Which of the crystals of three elements meets a set volume per atom

Which of 9 crystals of three elements has a volume per atom of 9.4 Å³, within 0.6 Å³? To answer this, PBE calculations in Quantum ESPRESSO were run for one candidate at a time. For all candidates, the mean atomic mass was known beforehand:

```
candidate           mean atomic mass (u)
ScGaO3 (R32)                       32.54
Li6CoO4 (P4_2/nmc)                 14.96
AlGa5As6 (P3m1)                    68.76
ZrHgN2 (R-3m)                      79.96
AlCuAg4 (Pm)                       87.00
NbSiC2 (P6_3mc)                    36.25
MgSnP2 (P3m1)                      51.24
Sn2TeSe (P4/mmm)                  111.00
Pt2NCl (P4_2)                     109.90
```

The search drew on earlier results for crystals of three elements, in which a higher mean atomic mass mostly coincided with a larger volume per atom.

The first candidate was NbSiC2, with a calculated volume per atom of 12.4 Å³. The result lay above the target. The next candidate, Li6CoO4, had a lower mean atomic mass (14.96 u) and gave 9.1 Å³. The match was found here, after two runs.